### A crystal with the wanted band gap among sheets that contain gallium

To find a band gap of 2.3 eV within 0.1 eV among 10 sheets that contain gallium, we calculated the candidates one at a time with PBEsol in GPAW.

Earlier calculations have already provided the mean nearest-neighbour distance for all candidates. They are:

```
candidate,mean nearest-neighbour distance (Å)
Ga2InSb3Te9,2.8811
AlGa5Se5S,2.4137
GaIn2Sb3Te3Se6,2.7744
Al3GaTeSeS2,2.4167
CrGaS2I2,2.5060
GaSbTe2Se,2.7898
Ga2PbTe4,2.8577
CrGaS2Cl2,2.3768
GaGe2SbS5,2.5778
CrGaS2Br2,2.4350
```

The choice is guided by earlier results for sheets that contain gallium, where the band gap is mostly smaller when the mean nearest-neighbour distance is larger.

First up is Ga2PbTe4. Its band gap comes out at 0.0 eV.

Since that is too low, we pick AlGa5Se5S, whose mean nearest-neighbour distance is smaller at 2.4137 Å. Its result is 2.3 eV.

That matches the target of 2.3 eV, so the search ends here.